At which thickness of a film with (100) faces does the surface energy of Ta4WC5 (I4/m) come to 2.229 J/m², within 0.020 J/m²? The following runs with PBE in GPAW 26.7.0 settle this. Calculations are available only at the following settings: 3.5, 7.1, 10.6 and 14.1 Å.

The first run, at 7.1 Å, gives 2.023 J/m². The result lies below the target. A second run at 14.1 Å is needed to find the direction, and it gives 1.921 J/m². The result moved away from the target. A run on the other side, at 3.5 Å, gives 2.232 J/m². This meets the target within the tolerance, and the search is complete after three runs.